## Search over biaxial strain in the (111) plane for a set in-plane stress in Cu3AsS4 (P-43m)

For Cu3AsS4 (P-43m), the question is which biaxial strain in the (111) plane gives an in-plane stress of 1.65 GPa, to within 0.30 GPa. It is answered with r2SCAN calculations in VASP 6.6.1. The choice of setting is confined to -2, -1, +1 and +2 %.

First run: -3.24 GPa at -2 %. So far the value is too low. It is known that more stretching needs more tensile stress. Accordingly, +1 % is tried next and gives 1.45 GPa. The result is close enough to the target, and no further runs are needed.